At what strain along [11-20] under uniaxial stress does AlInP2 (R3m) reach a volume per atom of 23.01 Å³, within 0.03 Å³? To find out, I run calculations with r2SCAN+rVV10 in the unnamed plane-wave code. The calculations can be set up at -2.4, -1.2, 0, +1.2 and +2.4 %, and at no other settings.

I start at −1.2 %, which gives 22.74 Å³. The value so far is too low. Since stretching a crystal usually gives it more volume, the next run moves to +1.2 %, which gives 23.00 Å³. The target of 23.01 Å³ is now met within the tolerance, so the search ends after two runs.